The objective is a mean nearest-neighbour distance of 1.7491 Å for SiO2 (P4_2/mnm), to within 0.0010 Å, by adjusting the strain along [001] under uniaxial stress. Each run is an LDA calculation in SIESTA 5.4.2. Only the following settings can be evaluated: -1, 0, +1 and +2 %.

A first calculation at 0 % yields 1.7581 Å. The value so far is too high. Since stretching a crystal usually moves its atoms apart, the next run uses −1 %, which gives 1.7492 Å. This is within the tolerance of the target, and the search ends.